**Finding the biaxial strain in the (100) plane at which Bi4AsTe4Cl (C2/m) reaches a chosen mean nearest-neighbour distance**

Calculations with PBE+D3(BJ) in GPAW 26.7.0 are used to find out which biaxial strain in the (100) plane brings the mean nearest-neighbour distance of Bi4AsTe4Cl (C2/m) to 3.007 Å, to within 0.001 Å. It should be kept in mind that runs are possible only at -3, -2, -1 and 0 %.

A first run is made at 0 %, and it gives 3.034 Å.
Because stretching a crystal usually moves its atoms apart, and the value at this point is too high, it makes sense to move to -1 %. This run gave 3.025 Å.
From the last two runs, a straight line would reach the target near -3.0 %. Since the nearest available setting is -3 %, the next run uses it and gives 3.007 Å.
This result is close enough to the target of 3.007 Å, and the search stops after three runs.

The table below lists all the runs described above, in the order in which they were made.

```
strain (%)	mean nearest-neighbour distance (Å)
0	3.034
-1	3.025
-3	3.007
```